The question is which pressure brings the lattice parameter c of Ni3Cu3Sn2 (R3m) to 20.66 Å, with a tolerance of 0.01 Å. It is answered with r2SCAN calculations in VASP. No runs can be made at settings other than 0, 1.5, 3, 4.5 and 6 GPa.

The first run, at 0 GPa, gives 20.73 Å.
The next run uses 3 GPa and gives 20.60 Å. It was chosen because the value so far is too high and pressure usually shortens the lattice parameters.
The last two runs define a straight line that meets the target at about 1.6 GPa. Running at the nearest available setting, 1.5 GPa, gives 20.66 Å.
This run is within the tolerance. No further settings are tried.